For Si5PbC6 (P3m1), I searched for the biaxial strain in the (10-10) plane that gives a density of 5.124 g/cm³ within 0.010 g/cm³, using PET-MAD-S 1.6 in UPET. There are no runs outside -1.6, -0.8, 0, +0.8 and +1.6 %, so intermediate settings cannot be checked.

At 0 % the result is 5.006 g/cm³. The last value is too low, and stretching a crystal usually lowers its density. The next setting is therefore −0.8 %, with a result of 5.067 g/cm³.

The last two runs, joined by a straight line, reach the target at roughly −1.55 %. At −1.6 %, the nearest possible setting, the result is 5.131 g/cm³. This meets the target within the tolerance. Total: three runs.